## Adjusting biaxial strain in the (111) plane to reach a target band gap in WO3 (ReO3 type)

This entry records a search for the biaxial strain in the (111) plane at which WO3 (ReO3 type) has a band gap of 0.371 eV, to within 0.006 eV. All runs use PBEsol+SOC in the unnamed plane-wave code. No settings other than 0, +1.2, +2.4 and +3.6 % could be computed in this series.

The series began at 0 %, with a result of 0.397 eV. Because the first run was made at the extreme setting and its result was too high, the search can proceed in one direction only. The run at +2.4 % followed and gave 0.333 eV. According to a linear estimate based on the last two runs, the target lies at about +1.0 %. The nearest possible setting is +1.2 %, and it gave 0.370 eV. The result at +1.2 %, 0.370 eV, falls within the tolerance. The target of 0.371 eV was thus met after three runs.

A complete record of the runs, arranged in the order in which they were performed, is given below.

| strain (%) | band gap (eV) |
|---|---|
| 0 | 0.397 |
| 2.4 | 0.333 |
| 1.2 | 0.370 |